### Pressure needed for TiSiC2 (P3m1) to reach a target density

For TiSiC2 (P3m1), the pressure was sought at which the density equalled 3.63 g/cm³ to within 0.01 g/cm³. All runs used PET-MAD-S 1.6 in UPET. Runs were restricted to 0, 3, 6, 9 and 12 GPa.

Run one was done at 0 GPa and gave 3.57 g/cm³. It was known that pressure raises the density. As the current value was too low, the search moved to 6 GPa, which gave 3.68 g/cm³. A straight line through the last two runs reached the target at about 3.3 GPa. The nearest available setting was 3 GPa, which gave 3.63 g/cm³. This satisfied the target value, 3.63 g/cm³, within the tolerance. The search was stopped after three runs.

All runs from the steps above were collected in the table below, earliest first.

```
pressure (GPa)  density (g/cm³)
0                          3.57
6                          3.68
3                          3.63
```